For ZnNiCu2 (P4/mmm), the task is to find the pressure at which the volume per atom equals 11.056 Å³ to within 0.020 Å³. The runs below are PBEsol calculations done in SIESTA 5.4.2. The runs can only be made at the following settings: 0, 1.5, 3, 4.5 and 6 GPa.

The search begins with a run at 0 GPa, which gives 11.354 Å³. To correct a value that is too high, we use the fact that pressure lowers the volume per atom. This leads to 3 GPa, and the run gives 11.154 Å³. A linear estimate from the last two runs puts the target near 4.5 GPa. The nearest setting we can use is 4.5 GPa. It gives 11.066 Å³. This meets the tolerance, and the search finishes.

Here is an overview of all the runs, given in the same order as they were made.

<table>
<tr><th>pressure (GPa)</th><th>volume per atom (Å³)</th></tr>
<tr><td>0</td><td>11.354</td></tr>
<tr><td>3</td><td>11.154</td></tr>
<tr><td>4.5</td><td>11.066</td></tr>
</table>